### Finding the pressure at which Hg2TeSe (R-3m) reaches a target Fermi velocity

We sought the pressure at which the Fermi velocity of Hg2TeSe (R-3m) reaches 6.068 ×10⁵ m/s, within 0.010 ×10⁵ m/s, using PBE calculations in VASP. Runs can be carried out only at 0, 0.5, 1 and 1.5 GPa, with no intermediate settings.

Starting at 1.5 GPa, we obtain 6.347 ×10⁵ m/s. With the first run placed at one end of the range of settings and its result too high, all remaining candidates lie on a single side. Among them, 0.5 GPa comes next, and it gives 6.164 ×10⁵ m/s.

A straight line through the last two runs reaches the target at about -0.02 GPa. The nearest available setting is 0 GPa, which gives 6.068 ×10⁵ m/s. This agrees with the target of 6.068 ×10⁵ m/s within the tolerance, and the search therefore ends here.